## NaCl (rock salt): the share of Cl replaced by Br that gives a chosen lattice parameter a

The lattice parameter a of NaCl (rock salt) is to be brought to 5.7731 Å, within 0.0200 Å, by choosing the share of Cl replaced by Br. The calculations use GPAW with PBEsol. Calculations can be done at 0, 25, 50, 75 and 100 % and at no other setting.

The first value, obtained at 25 %, is 5.6827 Å.

The value is too low. Since a single run does not show the direction, a second one follows at 75 % and gives 5.8513 Å.

The last two runs, joined by a straight line, point to about 52 %. At 50 %, the nearest setting available, the result is 5.7700 Å.

This is within the tolerance, and the search ends.